The goal is to find the share of N replaced by P that gives BN (zinc blende) a Young's modulus of 503.43 GPa, within 20.00 GPa. Calculations with GFN1-xTB in tblite 0.8.0 are used for this. The calculations can only be done at 0, 25, 50, 75 and 100 %.

The search begins at 25 %. Here the result is 566.71 GPa. This is too high. One result is not enough to tell which way to change the setting. I therefore tried 75 %, which gives 376.82 GPa. I drew a straight line through the last two results. It meets the target at about 42 %. The nearest setting is 50 %, which gives 450.65 GPa. No setting meets the target of 503.43 GPa. It falls between the results for 25 % and 50 %, which are neighbours. Both results miss the tolerance. The best choice is 50 %, which gives 450.65 GPa. Linear interpolation puts the target at about 39 %.